Search over biaxial strain in the (001) plane for the density of RbI (CsCl type)

The question was at which biaxial strain in the (001) plane the density of RbI (CsCl type) reached 4.07 g/cm³, within 0.01 g/cm³. It was answered with PET-MAD-S 1.6+D3(BJ) calculations in UPET 0.3.1. Runs were available for -2, -1, 0, +1 and +2 %, and only for these.

A first run was made at -1 %. It gave 4.28 g/cm³. 0 % was run next and gave 4.21 g/cm³. It lay on the side indicated by physics, since stretching a crystal usually lowers its density and the value so far had been too high. Taking a straight line through the previous two runs, the target lay at about +2.0 %. +2 % was the nearest setting available and gave 4.07 g/cm³. This was within the tolerance, and the search ended after three runs.